**Selecting among crystals that contain titanium by their mean nearest-neighbour distance**

The question here is which of 12 crystals that contain titanium has a mean nearest-neighbour distance of 2.01 Å to within 0.02 Å. We calculate the mean nearest-neighbour distance candidate by candidate with LAK, using VASP 6.6.1. The mean atomic mass of each candidate is already available, as the following table shows.

\begin{tabular}{lr}
\hline
candidate & mean atomic mass (u) \\
\hline
ZrTiO4 (Cmmm) & 33.85 \\
ZrTiN2 (R-3m) & 41.78 \\
TiSn (NiAs type) & 83.29 \\
CaTi2PbO6 (P4/mmm) & 43.90 \\
Ti2SiGeO8 (C2/m) & 27.04 \\
Ti2SnPb3O9 (Cm) & 65.34 \\
ZrHf2TiN4 (P2/m) & 69.01 \\
TiTaV2Ge2 (P4mm) & 79.33 \\
Ti2Si3Ge (C222) & 42.10 \\
Sr2TiSnO6 (Fm-3m) & 43.78 \\
TiPtSiGe (Pmc2\_1) & 85.92 \\
TiSe (WC type) & 63.42 \\
\hline
\end{tabular}

Earlier results for crystals that contain titanium show that those with a higher mean atomic mass mostly have a larger mean nearest-neighbour distance, and we use this to guide the choice among them.

The search starts with TiSn, which gives 2.85 Å. The result exceeds the target, which points to a lower mean atomic mass. We therefore take Ti2SiGeO8 (27.04 u) and obtain 1.85 Å. A linear estimate from the two latest results points to a mean atomic mass around 36.04 u, and ZrTiO4 (33.85 u) is the nearest candidate still left. It gives 2.01 Å. This is close enough to 2.01 Å to satisfy the tolerance, and we take this crystal as the result.